A chosen density for CdSnO2 (P4/nmm), reached by varying the pressure

The question is at what pressure the density of CdSnO2 (P4/nmm) equals 7.12 g/cm³, give or take 0.01 g/cm³. Each run is an r2SCAN+rVV10 calculation in VASP. The choice is limited to 0, 0.5, 1 and 1.5 GPa. Settings in between can't be run.

A first run at 0 GPa comes out at 6.89 g/cm³.

We are too low at the moment. Since pressure raises the density, 0.5 GPa is the sensible next step. It comes out at 6.97 g/cm³.

Going by a straight line through the last two results, the target should be near 1.44 GPa. At 1.5 GPa, the nearest setting, we get 7.12 g/cm³.

Close enough to the target of 7.12 g/cm³. The search ends after three runs.